# Setting the volume per atom of Mg2ZnCdO4 (P4/mmm) through adjustment of the biaxial strain in the (001) plane

The question addressed here is which biaxial strain in the (001) plane gives Mg2ZnCdO4 (P4/mmm) a volume per atom of 11.02 Å³, to within 0.04 Å³. Runs are carried out with PBEsol in CP2K 2026.2. The available runs are restricted to -3, -1.5, 0, +1.5 and +3 %.

At -3 %, the starting point, the result is 10.46 Å³. It is known that stretching a crystal usually gives it more volume. With the present value too low, the search therefore moves to 0 %, which returns 10.83 Å³.

Fitting a straight line to the last two results puts the target at roughly +1.5 %. The closest setting that can be used is +1.5 %, and it gives 11.02 Å³. With this the target of 11.02 Å³ is met to within tolerance, and no further runs are needed.